Which biaxial strain in the (001) plane yields the wanted maximum zone-centre phonon frequency without LO shift in NbAl3 (I4/mmm)

At what biaxial strain in the (001) plane does the maximum zone-centre phonon frequency without LO shift of NbAl3 (I4/mmm) reach 342.70 cm⁻¹, within 2.00 cm⁻¹? Calculations with PBEsol in CP2K 2026.2 answer this. Runs are possible only at 0, +0.75, +1.5 and +2.25 %.

We start at 0 % and get 354.81 cm⁻¹. The result is too high, and the first run sat at the edge of the range. So only one direction is left. Running +1.5 % gives 332.73 cm⁻¹. A straight line through the last two runs reaches the target near +0.82 %. The nearest available setting is +0.75 %, which gives 343.64 cm⁻¹. That is within the tolerance, so no further run is needed. Total: three runs.